A screen of crystals of four elements by effective electron mass

The aim is to find, among 13 crystals of four elements, a crystal whose effective electron mass is 0.41 mₑ to within 0.03 mₑ. Candidates were calculated one after another using LDA in GPAW 26.7.0. All calculations start from structures relaxed with PBEsol.

Earlier calculations provide the minimum direct gap for every candidate, as given in the following table.

| candidate | structure | minimum direct gap (eV) |
|---|---|---|
| Sr2LaNbO6 | Pmm2 | 2.6 |
| BaHfAl2O6 | P4/mmm | 2.4 |
| WMoPb2O8 | I-4 | 2.8 |
| Si2GeSnO8 | Pmmm | 2.0 |
| Mg2SiGeO6 | R3 | 4.8 |
| Sr2TaAlO6 | P4/mmm | 1.6 |
| CsCdAs3O6 | R3 | 2.6 |
| KHgAs3O6 | R3 | 1.7 |
| SiGeSn2O8 | Cmmm | 1.2 |
| Zn3Cd3SeS5 | P3m1 | 1.0 |
| Al2InAsP2 | P3m1 | 1.5 |
| Cs2AgPCl6 | Fm-3m | 1.9 |
| NaTi2BiO6 | I-42m | 2.2 |

For crystals of four elements, earlier results indicate that the effective electron mass is mostly larger where the minimum direct gap is larger. The choice of candidates follows this tendency.

Starting with Sr2LaNbO6, the result is 0.54 mₑ. The next candidate is NaTi2BiO6, selected for its smaller minimum direct gap of 2.2 eV, since the previous value was too high. Its result is 0.89 mₑ. With NaTi2BiO6, the result departed from the target despite the rule of thumb. Other factors besides the minimum direct gap evidently play a part, and the search goes on. As the result exceeds the target, the search moves to a smaller minimum direct gap. The next candidate, Zn3Cd3SeS5 (1.0 eV), yields 0.11 mₑ. Linear estimate from the last two results: a minimum direct gap of about 1.5 eV. The closest remaining candidate is Al2InAsP2, at 1.5 eV. It gives 0.34 mₑ. Linear estimate from the last two points: target at a minimum direct gap of about 1.7 eV. Closest remaining candidate: KHgAs3O6, at 1.7 eV. Result: 0.91 mₑ. To lower the result, a candidate with a smaller minimum direct gap is needed. Sr2TaAlO6, at 1.6 eV, gives 0.40 mₑ. For Sr2TaAlO6, the value of 0.40 mₑ is close enough to 0.41 mₑ, and the search is complete.